Minimum direct gap of ZrTi3O8 (Immm) as a function of biaxial strain in the (001) plane

For ZrTi3O8 (Immm), which biaxial strain in the (001) plane gives a minimum direct gap of 2.00 eV, within 0.01 eV? Each run is a PBE calculation in CP2K 2026.2. The crystal structures were relaxed beforehand with a different method, r2SCAN. Runs can be made only at -1, 0, +1 and +2 %. Settings in between cannot be run.

First run: -1 %, giving 2.10 eV.

The first run used a setting at one end of the range. Its result was too high. Only settings on one side remain. The next run uses 0 % and gives 2.05 eV.

Draw a straight line through the last two results. It meets the target at roughly +1.0 %. Next run: +1 %, giving 2.00 eV.

The tolerance is met. The search stops here.